# Adjustment of share of Sn replaced by Si to reach a specified extinction coefficient at 589 nm for Ca3SnO (Pm-3m)

This search addresses the share of Sn replaced by Si at which Ca3SnO (Pm-3m) attains an extinction coefficient at 589 nm of 1.394 (tolerance 0.008), using VASP at the r2SCAN (shifted to the HSE06 gap) level. Only the settings 0, 25, 50, 75 and 100 % were accessible to the calculations.

The search is started at 25 %, where 1.456 is obtained. This exceeds the target, and with only one run available the direction of change is unknown. A run at 0 % gives 1.500. Linear estimation based on the last two runs gives a setting of about 60 %. The run at 50 %, the closest available, results in 1.417. From a straight line through the two most recent results, the target is expected at about 64 %. At 75 %, the nearest available setting, 1.392 is obtained. The target of 1.394 is thus met within the tolerance, and no further runs were required.

A complete list of the runs, in order of execution, is provided in the following table.

| share replaced (%) | extinction coefficient at 589 nm |
|---|---|
| 25 | 1.456 |
| 0 | 1.500 |
| 50 | 1.417 |
| 75 | 1.392 |